**Matching a target effective hole mass among crystals that contain magnesium**

The search looked for an effective hole mass of 0.55 mₑ, within 0.02 mₑ, among 11 crystals that contain magnesium. Each candidate was calculated in turn in VASP at the r2SCAN level.

The band gap of each candidate, known from earlier calculations, was as follows.

```
candidate      structure  band gap (eV)
MgMn3Te4           P-43m           1.16
Li2MgSnS4             Pc           3.08
Mg3Zn2HgSe2S4         Cm           1.79
Mg4CdSe2S3           R3m           2.77
Mg3Hg2Se5          I-4m2           0.97
MgZnW2N4            Imm2           0.73
Mg2ZnCdSe2S2        C2/m           1.10
MgZnCdHgTe4         Aem2           1.13
MgZn3O4               Cc           1.84
Mg3Zn3Cd2S8         Cmm2           2.75
MgZnGe2O4             Cm           1.40
```

The search was guided by a trend seen earlier for crystals that contain magnesium: where the band gap was larger, the effective hole mass was mostly larger as well.

The first candidate was Li2MgSnS4, whose effective hole mass came out as 0.84 mₑ. To bring the value down, MgZn3O4 was calculated next, its band gap being 1.84 eV and thus smaller. The result was 0.80 mₑ. A candidate with a smaller band gap was needed because the result was too high. MgZnW2N4, with 0.73 eV, gave 0.50 mₑ. A linear estimate from the last two results placed the target near a band gap of 0.92 eV. The closest candidate left was Mg3Hg2Se5, with 0.97 eV, which gave 0.40 mₑ. Against expectation, Mg3Hg2Se5 moved the result away from the target, showing that the band gap did not settle the matter. A candidate with a larger band gap was needed because the result was too low. Mg3Zn2HgSe2S4, with 1.79 eV, gave 0.54 mₑ. The crystal therefore met the requirement, and the search stopped here.